## Picking one of the crystals of four elements by its band gap

The aim is to find, among 16 crystals of four elements, one with a band gap of 2.3 eV, to within 0.1 eV. Candidates are calculated one after another with HSE06, using VASP 6.6.1. Before these calculations, the structures had been relaxed with r2SCAN.

Below, the candidates are listed with their known mean atomic masses.

\begin{tabular}{lr}
\hline
candidate & mean atomic mass (u) \\
\hline
CuAgSb2O4 (Pmn2\_1) & 59.87 \\
Al3GaIn2Sb6 (P3m1) & 92.57 \\
ZnCdHgTe3 (P3m1) & 126.86 \\
Ga2CuAgSe4 (I-42m) & 78.34 \\
HfTi2Pb3O9 (Pmm2) & 69.32 \\
Sc2TiPbO6 (R32) & 44.10 \\
Sc3Ge2N3O4 (I-4m2) & 32.18 \\
Mg3Zn3SeO5 (R32) & 35.67 \\
Ge5SnTeSe5 (P3m1) & 83.69 \\
Ba2ScTaO6 (Pmm2) & 59.66 \\
AlGaInN3 (P3m1) & 42.26 \\
TaPb2BiO6 (Pmm2) & 90.03 \\
ZnIn2SnO6 (R3) & 50.97 \\
YSc2In2N5 (C2/m) & 47.85 \\
Pb4Te2SeS (P4/mmm) & 149.38 \\
Mg2ZnHgTe4 (I-42m) & 103.12 \\
\hline
\end{tabular}

For crystals of four elements, earlier results suggest that mean atomic mass and band gap move in opposite directions: a higher mean atomic mass usually means a smaller band gap. This is how the candidates are chosen.

Candidate 1 is CuAgSb2O4. The calculation gives 1.3 eV.

Since the value lies below the target, we take Mg3Zn3SeO5, whose mean atomic mass is lower at 35.67 u. Its result is 2.2 eV.

So this crystal meets the target 2.3 eV, and no further candidates need to be checked.